Share of O replaced by S as a control on the density of Zn3CdO4 (Amm2)

The task is to find the share of O replaced by S at which Zn3CdO4 (Amm2) has a density of 3.995 g/cm³, to within 0.070 g/cm³. The calculations use SevenNet-l3i5 in SevenNet. The calculations can be set up for the following settings and no others: 0, 25, 50, 75 and 100 %.

At 25 %, the first calculation yields 5.190 g/cm³. This is too high, and one run does not show which way to go. A second run at 50 % gives 4.683 g/cm³. A straight line through the last two runs reaches the target at about 84 %. The nearest available setting is 75 %, which gives 4.295 g/cm³. The linear estimate from the last two runs is about 94 %. We use the closest setting, 100 %, and get 3.987 g/cm³. This falls within the tolerance. The search is complete after four runs.